We determine the biaxial strain in the (11-20) plane for which the in-plane stress of TiO2 (P3_221) equals 1.010 GPa within 0.100 GPa, and we do so by running PBEsol calculations in VASP. Our runs are limited to the settings -2.4, -1.2, +1.2 and +2.4 %.

The search starts at -2.4 %, where the result is -0.315 GPa. So far the result is too low. We know that more stretching needs more tensile stress. This points to -1.2 %, which yields -0.148 GPa. The last step goes in the right direction but not far enough, so we move on to +1.2 %. This gives 1.059 GPa. The result falls within the tolerance, so no further run is needed. If we interpolate between the runs, we find that exactly 1.010 GPa lies at about +1.10 %.